Here we have 12 crystals that contain hafnium, and we want the one whose formation energy is −2.797 eV/atom, within 0.100 eV/atom. We'll compute formation energy candidate by candidate with PBE in VASP. Earlier calculations give us the mean nearest-neighbour distance for each candidate, listed here:

\begin{tabular}{lr}
\hline
candidate & mean nearest-neighbour distance (Å) \\
\hline
HfVSi2 (Cmmm) & 2.551 \\
HfNbO4 (Pc) & 2.074 \\
HfPbO3 (Cmcm) & 2.196 \\
Hf2TiNb2N5 (I4mm) & 2.178 \\
HfTaNbC3 (I4mm) & 2.243 \\
HfTi2TaSi4 (Pmm2) & 2.604 \\
HfNb3N4 (R-3m) & 2.216 \\
Zr3HfNb2Zn6 (Cmm2) & 2.782 \\
HfSi2GeS8 (P3m1) & 2.154 \\
HfNbVO6 (Cm) & 1.987 \\
Hf2Ti2MoN5 (R3m) & 2.182 \\
ZrHfS3O (Immm) & 2.341 \\
\hline
\end{tabular}

For crystals that contain hafnium, a larger mean nearest-neighbour distance has mostly gone with a higher formation energy in earlier results, so that's a useful guide here. We start with HfNb3N4, and its formation energy comes out at −1.194 eV/atom. Too high. Next is HfNbVO6, whose mean nearest-neighbour distance is smaller at 1.987 Å, and it gives −2.785 eV/atom. That's within the tolerance of the target, so we have found our crystal.